At which strain along [0001] under uniaxial stress does the density of ZnSiN2 (P3m1) reach 4.80 g/cm³, within 0.01 g/cm³? Calculations with PET-MAD-S 1.6 in UPET answer this question. Calculations can only be run at -1, 0, +1 and +2 %.

At 0 %, the first run gives 4.83 g/cm³. It is known that stretching a crystal usually lowers its density. As the current value is too high, the next setting is +2 %, and it gives 4.77 g/cm³. Drawing a straight line through the last two results puts the target near +1.0 %, so the next run is at +1 %. It gives 4.80 g/cm³. This lies within the tolerance, and the search ends here.